We look for a Fermi velocity of 7.49 ×10⁵ m/s, within 0.10 ×10⁵ m/s, among 15 crystals that contain nickel. Each candidate gets its own r2SCAN calculation in Quantum ESPRESSO 7.5. All structures come from an earlier relaxation with PBE.

The mean atomic mass is known for every candidate. It is given below:

| candidate | structure | mean atomic mass (u) |
|---|---|---|
| MnFeNi2 | P4/mmm | 57 |
| FeNi | P4/mmm | 57 |
| CoNi2Pd | P4/mmm | 71 |
| ZnNi2Re | Pmmm | 92 |
| Ni2PI | Cm | 69 |
| TiNiSi2 | P4/mmm | 41 |
| NiPtRu2 | P2/m | 114 |
| NiSi2 | I4/mmm | 38 |
| CoNiPtRu | Pmmm | 103 |
| NbAlCoNi | P4mm | 59 |
| Zn2NiPd | P4/mmm | 74 |
| NiAg | WC type | 83 |
| ZnNi | CsCl type | 62 |
| NiSi2 | fluorite | 38 |
| MnCoNi | P3m1 | 58 |

We rely on a trend seen in crystals that contain nickel. There, the Fermi velocity is mostly lower when the mean atomic mass is higher. The trend applies only to crystals that contain nickel.

The first candidate is CoNiPtRu. Its Fermi velocity comes out at 4.99 ×10⁵ m/s. Too low. Next comes ZnNi, whose mean atomic mass is lower at 62 u. Its result is 4.76 ×10⁵ m/s. Contrary to the rule of thumb, ZnNi moved the result away from the target. The mean atomic mass does not account for everything. More candidates follow. Since the result is too low, the next choice is NiSi2 (fluorite), with a lower mean atomic mass of 38 u. The calculation gives 7.43 ×10⁵ m/s. This crystal is the one we were looking for. The search ends after three runs.